### Search over strain along [100] under uniaxial stress for a target density in TiSnPb2O6 (I4mm)

This section determines the strain along [100] under uniaxial stress at which TiSnPb2O6 (I4mm) has a density of 8.75 g/cm³, within 0.01 g/cm³, using PBEsol in VASP 6.6.1. Calculations can only be run at -2, -1, 0, +1 and +2 %.

The search begins at −1 %, which gives 8.72 g/cm³. So far the value is too low. Since stretching a crystal usually lowers its density, the next setting lies on the side that corrects this, and −2 % gives 8.76 g/cm³. That is close enough to 8.75 g/cm³, so the search stops after two runs. An interpolation between the runs places exactly 8.75 g/cm³ at about −1.75 %.